## Setting the biaxial strain in the (11-20) plane so that Rb5CuSe3 (P-62m) has the required minimum direct gap

The minimum direct gap of Rb5CuSe3 (P-62m) is to be brought to 0.64 eV, within 0.01 eV, by choosing the biaxial strain in the (11-20) plane. Each run is an r2SCAN calculation in the unnamed code. We may carry out runs at 0, +1, +2 and +3 % and at no intermediate or additional settings.

Run 1 at +1 %: 0.68 eV.

This is too high, and one run does not show which way to go, so a second run is made at +3 %. It gives 0.59 eV.

Linearly, the target would lie at about +1.9 %. The closest setting available is +2 %. It gives 0.64 eV.

This falls within the tolerance, which ends the search.